## The strain along [001] under uniaxial stress that gives Cd3HgSeS3 (Pm) a chosen volume per atom

The task is to find a strain along [001] under uniaxial stress for Cd3HgSeS3 (Pm). At that strain along [001] under uniaxial stress, the volume per atom should be 25.701 Å³, within 0.020 Å³. Calculations with PBEsol in VASP 6.6.1 answer this. The settings at which a calculation may be performed are restricted to -1.5, 0, +1.5 and +3 %.

A first calculation at 0 % gives 25.810 Å³. So far the result was too high. It is known that stretching a crystal usually gives it more volume. That pointed to -1.5 % as the next setting. The run gave 25.700 Å³. This is within the tolerance. The search ends here. Exactly 25.701 Å³ lies at about -1.49 %. This follows from interpolating between the runs.